Goal: find among 10 point defects in crystals that contain antimony one with a maximum gap near the Fermi level of 0.461 eV within 0.010 eV. Candidates are calculated one after another using LDA in GPAW. For each candidate, the change in volume per atom is already known from earlier calculations. The values are:

| candidate | crystal structure | defect | change in volume (%) |
|---|---|---|---|
| Al2BiSb | R3m | Se-doped, cell of 28 atoms | −0.6 |
| GaAlSb2 | P-4m2 | In-doped, cell of 32 atoms | 1.1 |
| AlGaSbAs | P3m1 | Ge-doped, −2% biaxial strain in the (0001) plane, cell of 36 atoms | −0.1 |
| Y3Au3Sb4 | I-43d | 16.7% Hg | 1.5 |
| B2SbAs | R3m | Ge-doped, cell of 28 atoms | 3.7 |
| AlGa2Sb3 | C222_1 | 25% Mg | 2.3 |
| AlSb | I-4m2 | 6.25% Sn, −1.5% biaxial strain in the (001) plane | 1.1 |
| IrSbS | Pmn2_1 | Se-doped, cell of 24 atoms | 1.0 |
| B3SbAs2 | Imm2 | Te-doped, cell of 30 atoms | 1.9 |
| Sb2TeSe2 | R-3m | 12.5% Mg | −2.3 |

Guide for this search: among point defects in crystals that contain antimony, those with a larger change in volume per atom mostly have a larger maximum gap near the Fermi level. This comes from earlier results.

1. The first candidate is Te-doped B3SbAs2. Its maximum gap near the Fermi level comes out as 0.742 eV.
2. Too high. So the next pick has a smaller change in volume per atom. Sb2TeSe2 with 12.5% Mg, with −2.3 %, gives 0.376 eV.
3. Linear estimate: change in volume per atom about −1.3 %. Closest left: Se-doped Al2BiSb, at −0.6 %. Value: 0.377 eV.
4. Too low. So the next pick has a larger change in volume per atom. Ge-doped AlGaSbAs, with −0.1 %, gives 0.325 eV.
5. The rule of thumb fails for Ge-doped AlGaSbAs. Other factors besides the change in volume per atom matter. The search continues. Since the value is too low, a candidate with a larger change in volume per atom is chosen next. This is Y3Au3Sb4 with 16.7% Hg, whose change in volume per atom is 1.5 %, and its result is 0.462 eV.

This is the crystal that was looked for. The search ends here.